**Screening crystals of space group P3m1 for a target maximum zone-centre phonon frequency without LO shift**

The question here is which of 12 crystals of space group P3m1 has a maximum zone-centre phonon frequency without LO shift of 611.27 cm⁻¹, within 20.00 cm⁻¹, where the maximum zone-centre phonon frequency without LO shift is calculated with PBEsol in VASP one candidate at a time. Below is the mean nearest-neighbour distance of every candidate as obtained in earlier calculations.

```
candidate	mean nearest-neighbour distance (Å)
Ga3AlAs4	2.451
Cu2ICl	2.369
Al3CoNiRu	2.474
AlBiAsP	2.509
InAgAu2	2.874
AlIn3Bi4	2.848
ZnSnN2	2.039
ScAlO3	1.877
InCu2Au	2.601
GaAl3N4	1.902
MgZn2TeS2	2.412
Hg4TeSe2S	2.640
```

Since earlier results for crystals of space group P3m1 show that those with a larger mean nearest-neighbour distance mostly have a lower maximum zone-centre phonon frequency without LO shift, we let the mean nearest-neighbour distance guide which candidate comes next.

The search begins with ScAlO3, at 789.81 cm⁻¹. Because the result is too high, we choose ZnSnN2 next, whose mean nearest-neighbour distance of 2.039 Å is larger. Its value is 617.04 cm⁻¹. This crystal therefore fulfils the search, which ends after two runs.